# Finding the biaxial strain in the (001) plane that gives Mg2ZnHgTe3S (Pmm2) the wanted in-plane stress

At which biaxial strain in the (001) plane does the in-plane stress of Mg2ZnHgTe3S (Pmm2) reach -0.457 GPa, within 0.040 GPa? I ran MACE-MPA-0 calculations in MACE to find out. The runs are limited to the following settings: -1, -0.5, +0.5 and +1 %.

Starting point +0.5 %, result 0.205 GPa.

The value so far is too high. Since more stretching needs more tensile stress, the next run goes to -1 %, which gives -0.434 GPa.

Good enough. The search ends here, after two runs in total.